**Search among films that contain oxygen for a crystal with a given electron affinity**

Using CP2K with PBEsol, I determine which of 12 films that contain oxygen has an electron affinity of 5.8 eV, to within 0.1 eV, by calculating one candidate after another. I took the crystal structures from a previous relaxation with PBE. For each candidate the band gap is available from earlier calculations and is listed here.

| candidate | crystal structure | film | band gap (eV) |
|---|---|---|---|
| HfTiO4(010) | Pc | 10.0 Å | 2.964 |
| Cu2O(111) | Pn-3m | 5.0 Å | 0.711 |
| Si2SO3(0001) | – | 7 Å, S at the surface | 2.702 |
| NaTaO3(100) | Cmcm | 3.6 Å | 3.005 |
| YAlO3(11-20) | R-3c | 10.6 Å | 3.916 |
| RbBiO2(001) | C2/c | 12.6 Å | 1.949 |
| Si2SeO3(0001) | – | 7 Å, Se at the surface | 2.242 |
| KAlMo2O8(10-10) | P-3m1 | 9.7 Å | 0.563 |
| Sr2TiSnO6(100) | I4/m | 5.7 Å | 2.944 |
| PbSbClO2(100) | Cmcm | 8.5 Å | 1.331 |
| Ce2ZrO6(10-10) | P-3m1 | 6.6 Å | 2.023 |
| ZrTiN2O(010) | Cc | 8.1 Å | 1.711 |

Guide for the search: among films that contain oxygen, earlier results show that a larger band gap mostly comes with a smaller electron affinity. The first candidate is Ce2ZrO6(10-10), which gives 3.8 eV. The last value is too low. I continue with KAlMo2O8(10-10), whose band gap of 0.563 eV is smaller, and get 5.8 eV. This is the crystal sought. The search is complete.